# Screening crystals of space group Cc for a wanted band gap

Which of 10 crystals of space group Cc has a band gap of 0.90 eV, within 0.10 eV? To answer this, candidates are calculated one after another with PBEsol in SIESTA. All structures used here had first been relaxed with PBE. For every candidate, the mean atomic mass is known beforehand, as shown below.

<table>
<tr><th>candidate</th><th>mean atomic mass (u)</th></tr>
<tr><td>SnSiO4</td><td>35.13</td></tr>
<tr><td>Al2GaInSb2As2</td><td>78.98</td></tr>
<tr><td>Ga3As2P</td><td>65.00</td></tr>
<tr><td>Si2GeN4</td><td>26.40</td></tr>
<tr><td>Ga2S3</td><td>47.13</td></tr>
<tr><td>AlIn2As3</td><td>80.23</td></tr>
<tr><td>Ge2SiN4</td><td>32.77</td></tr>
<tr><td>Cs5KZnSe4</td><td>98.63</td></tr>
<tr><td>Ga3P2N</td><td>47.52</td></tr>
<tr><td>Na3WN3</td><td>42.12</td></tr>
</table>

The next candidate was chosen using a trend from earlier results for crystals of space group Cc: a higher mean atomic mass mostly goes with a smaller band gap.

Starting with Ga3As2P, the calculated band gap is 0.68 eV.

The result is below the target, so we choose a crystal with a lower mean atomic mass, namely Ga3P2N (47.52 u). It gives 0.89 eV.

The result matches the target of 0.90 eV within the tolerance, so this crystal is the one sought.